Using LDA in Quantum ESPRESSO, we seek the share of Mg replaced by Al for which the density of Mg (hcp) comes to 2.111 g/cm³, allowing a tolerance of 0.050 g/cm³. Only the settings 0, 25, 50, 75 and 100 % were available for the calculations, and any answer must be drawn from them.

The search opens with a run at 0 %, which gives 1.867 g/cm³. With the first run at a limit of the range and its value too low, the search could move in one direction only. It turned next to 50 %, and the result was 2.330 g/cm³. Following a linear estimate of about 26 % from the last two runs, we take the closest available setting, 25 %, which gives 2.093 g/cm³. This meets the target of 2.111 g/cm³ within the tolerance, and the search stops.